Here we look for the biaxial strain in the plane normal to [001] at which the energy above the undeformed crystal of SrTiO3 (cubic perovskite) equals 9.8 meV/atom, within 1.0 meV/atom, based on PBEsol calculations in the unnamed plane-wave code. Runs are available only at the following settings: -3, -2.4, -1.8, -1.2 and −0.6 %.

The search starts at −0.6 %, which gives 1.0 meV/atom. Going to −1.8 % is the natural next step, because the value is too low and the energy rises as the crystal is deformed further. The run at −1.8 % gives 9.9 meV/atom. The run at −1.8 %, with 9.9 meV/atom, meets the target. The search needed two runs.